Using LDA in VASP, we calculate the ionisation energy of 8 single layers that contain nitrogen one at a time until one reaches 6.463 eV, within 0.030 eV. For each candidate, the table below lists the mean nearest-neighbour distance obtained in earlier calculations.

| candidate | mean nearest-neighbour distance (Å) |
|---|---|
| ZrHfBr2N2 | 2.352 |
| AlBN2 | 1.526 |
| Al3BN4 | 1.610 |
| GaN | 1.823 |
| TiBrN | 2.174 |
| BN | 1.438 |
| AlN | 1.789 |
| B3PN2 | 1.528 |

The choice of candidates is guided by earlier results for single layers that contain nitrogen, in which a larger mean nearest-neighbour distance usually came with a higher ionisation energy.

The first candidate is Al3BN4, and its ionisation energy comes out as 5.648 eV. Being below the target, this result leads us to TiBrN, which has a larger mean nearest-neighbour distance of 2.174 Å. The calculation returns 6.355 eV. From a linear estimate based on the last two results, the target should lie at a mean nearest-neighbour distance near 2.260 Å. The nearest remaining candidate, ZrHfBr2N2 at 2.352 Å, gives 6.461 eV. This crystal is therefore the one being looked for, and the search stops.